### Share of Pb replaced by Ge required for a given maximum zone-centre vibration frequency of Pb4Te2SeS (Pmm2)

For Pb4Te2SeS (Pmm2), the share of Pb replaced by Ge is adjusted until the calculated maximum zone-centre vibration frequency lies within 5.00 cm⁻¹ of 194.19 cm⁻¹. All runs use SevenNet-l3i5 in SevenNet 0.13.0. Calculations are available only at the following settings: 0, 25, 50, 75 and 100 %.

Run 1: at 100 %, result 250.02 cm⁻¹. An extreme setting was used first and gave a value above the target. The search is thus confined to the settings on the opposite side, of which 75 % is taken next. It yields 214.84 cm⁻¹.

A straight line through the last two runs reaches the target at about 60 %. The nearest available setting is 50 %, which gives 194.78 cm⁻¹. With this result the target of 194.19 cm⁻¹ is reached within the tolerance, and the search stops.